### Which of the crystals of space group Cm has the wanted minimum direct gap

There are 12 crystals of space group Cm to choose from. We look for one with a minimum direct gap of 0.5 eV, within 0.1 eV, calculating one candidate at a time with r2SCAN in VASP 6.6.1. Before these calculations, the structures were relaxed with PBEsol.

The following table gives the known mean atomic mass of each candidate.

| candidate | mean atomic mass (u) |
|---|---|
| AlGa2InO6 | 38 |
| MgZnSe2 | 62 |
| Al3In2Sb2As3 | 78 |
| AlIn2AsP2 | 66 |
| Y2HfTiO7 | 47 |
| As2Te2S | 87 |
| Y3Sc2GaN6 | 43 |
| MgHg3Te4 | 142 |
| Y4Sc2GaInN8 | 46 |
| Y3Sc2InN6 | 46 |
| AlGa3B2N6 | 28 |
| Y3Sc2AlN6 | 39 |

Among crystals of space group Cm, a higher mean atomic mass has in earlier results mostly gone together with a smaller minimum direct gap. The search draws on this tendency.

A first calculation for MgZnSe2 gives a minimum direct gap of 2.5 eV.

Too high a result points to a crystal with a higher mean atomic mass. The choice is As2Te2S, with 87 u. It yields 0.4 eV.

The result falls within the tolerance around the target. This crystal is therefore the one looked for, found after two runs.